# Matching a required mean nearest-neighbour distance within a set of crystals that contain tin

Among 12 crystals that contain tin, one with a mean nearest-neighbour distance of 2.9285 Å (within 0.0300 Å) is sought. Candidates are calculated one after the other with PET-OMat-S in UPET. For each candidate, the mean atomic mass is already available:

| candidate | mean atomic mass (u) |
|---|---|
| Ge3SnO8 (P2) | 38.72 |
| InAgAu2Sn4 (P2/m) | 136.43 |
| CdW6SnSe6 (P-6) | 129.14 |
| NdPtSn (P-62m) | 152.68 |
| SiGeSn2 (Imm2) | 84.53 |
| Si2Ge3Sn3 (Pmm2) | 78.77 |
| CuAgPdSn (Pm) | 99.14 |
| TiSn3Se2S6 (C2) | 62.86 |
| Ge2SnTe3 (I4/mmm) | 107.80 |
| Ge3Sn (P2/m) | 84.15 |
| Nb3SnS8 (P-4m2) | 54.49 |
| Sr2HfSnO6 (I4/m) | 56.84 |

Previous results on crystals that contain tin were used as a guide. For these, a higher mean atomic mass has mostly been accompanied by a larger mean nearest-neighbour distance.

For SiGeSn2, taken as the first candidate, 2.5441 Å is obtained. This is too low, so a crystal with a higher mean atomic mass is taken next: CdW6SnSe6, with a mean atomic mass of 129.14 u. It gives 2.7332 Å. As the result is below the target, NdPtSn was chosen next for its higher mean atomic mass (152.68 u). This gives 2.9442 Å. This is therefore the crystal that was being looked for, with the target of 2.9285 Å met within tolerance.